Formation energy screening of crystals of space group P-4

We search 11 crystals of space group P-4 for a formation energy of -0.613 eV/atom within 0.090 eV/atom, running PBEsol in VASP on one candidate after another. Earlier calculations give the mean nearest-neighbour distance of each candidate, as listed below.

| candidate | mean nearest-neighbour distance (Å) |
|---|---|
| InCuSeS | 2.371 |
| LaSc2Al2Bi3O12 | 2.021 |
| AlCuSeS | 2.316 |
| TlCuSeS | 2.388 |
| V2WMoO10 | 1.730 |
| Na3LiGa4S8 | 2.375 |
| Sr4MgCdSi4O14 | 1.808 |
| GaCuSeS | 2.316 |
| Ta3VSe10 | 2.339 |
| Ta3VS10 | 2.210 |
| Si3SnSe8 | 2.310 |

Earlier results show a trend within crystals of space group P-4. A larger mean nearest-neighbour distance mostly comes with a higher formation energy, which points to the next candidate.

We start with V2WMoO10, which gives -2.199 eV/atom.

Too low. The next choice is LaSc2Al2Bi3O12, with a larger mean nearest-neighbour distance of 2.021 Å, and it returns -2.582 eV/atom.

The result for LaSc2Al2Bi3O12 moves away from the target, against the rule of thumb, so mean nearest-neighbour distance is not the only factor. The search continues. To raise the value, we pick a crystal with a larger mean nearest-neighbour distance, TlCuSeS at 2.388 Å. It gives -0.227 eV/atom.

From the last two results, a linear estimate gives a mean nearest-neighbour distance of about 2.328 Å. The closest candidate left is Ta3VSe10 (2.339 Å), which gives -0.333 eV/atom.

A straight line through the last two results puts the target at a mean nearest-neighbour distance of about 2.210 Å. The closest remaining candidate is Ta3VS10, at 2.210 Å, and it gives -0.601 eV/atom.

This crystal satisfies the target of -0.613 eV/atom within the tolerance, and the search closes after five runs.